We searched for the share of Al replaced by Ta that brings the density of states near the Fermi level of AlB2 (P6/mmm) to 0.26 states/eV per atom within 0.01 states/eV per atom, using PBEsol in Quantum ESPRESSO. The possible settings are 0, 33.3, 66.7 and 100 %, and no others.

First result: 0.32 states/eV per atom, at 100 %.

With the first run at an extreme setting and its value too high, the search can only continue to one side. 33.3 % gives 0.15 states/eV per atom.

A linear estimate from the last two runs puts the target at about 76 %, so we run the closest setting, 66.7 %, and get 0.27 states/eV per atom.

The target, 0.26 states/eV per atom, is met within tolerance, and the search ends.